Which of 10 films with (110) faces that contain silver had a work function of 4.8 eV, within 0.1 eV? The work function was calculated for one candidate at a time with PBEsol in VASP. For each candidate, the mean nearest-neighbour distance was known from previous calculations. These values are collected in the following table.

```
candidate	crystal structure	film	mean nearest-neighbour distance (Å)
Al2CoAg(110)	P4/mmm	4.0 Å	2.506
AgRh4(110)	–	13 Å, Ag at the surface	2.649
AgAu2Sn3(110)	–	15 Å, Ag at the surface	2.937
NiAg3(110)	P4/mmm	6.0 Å	2.611
Mg2AgPt(110)	P4/mmm	4.4 Å	2.715
LaMg2Ag4Pb(110)	–	10 Å, Pb at the surface	2.956
CdAg(110)	CsCl type	4.7 Å	2.873
ScAg(110)	–	10 Å, Sc at the surface	2.829
Ag5Au4(110)	I4/mmm	12.2 Å	2.846
Co2Ag(110)	I4/mmm	3.8 Å	2.377
```

Among films with (110) faces that contain silver, a larger mean nearest-neighbour distance had mostly gone together with a smaller work function in earlier results. The search made use of this.

The search began with Mg2AgPt(110), which gave 3.8 eV.

That was too low, so the next candidate had a smaller mean nearest-neighbour distance: Co2Ag(110), with 2.377 Å. It gave 4.8 eV.

That was close enough to 4.8 eV, so this crystal was the one the search had been looking for. It took two runs.